## Dependence of the volume per atom of Li4ZrS3O (Cmc2_1) on strain along [100] under uniaxial stress

This search determines the strain along [100] under uniaxial stress that brings the volume per atom of Li4ZrS3O (Cmc2_1) to 17.87 Å³ (tolerance 0.01 Å³). Each run is a PBE calculation in VASP 6.6.1. Runs are available only at -1.6, -0.8, 0, +0.8 and +1.6 %.

The search starts at 0 %, where the value is 17.73 Å³. The last result is too low. Given that stretching a crystal usually gives it more volume, the search continues with +0.8 %. The result there is 17.80 Å³.

The last two results, joined by a straight line, point to about +1.60 %. We run the nearest available setting, +1.6 %, and obtain 17.87 Å³. This is within the tolerance, and the search ends.